Lattice parameter a of ZnS (wurtzite) as a function of share of Zn replaced by Cd

At which share of Zn replaced by Cd does the lattice parameter a of ZnS (wurtzite) reach 3.9935 Å, within 0.0200 Å? We answer this with LDA calculations in CP2K. The accessible settings are restricted to 0, 33.3, 66.7, 83.3 and 100 %.

The run at 83.3 % returns 4.0406 Å. Since the result is too high and a single run fixes no direction, 100 % is tried next and gives 4.1044 Å. A straight line through the last two runs reaches the target at about 71 %. The nearest available setting, 66.7 %, gives 3.9855 Å. This satisfies the tolerance, and the search is complete after three runs.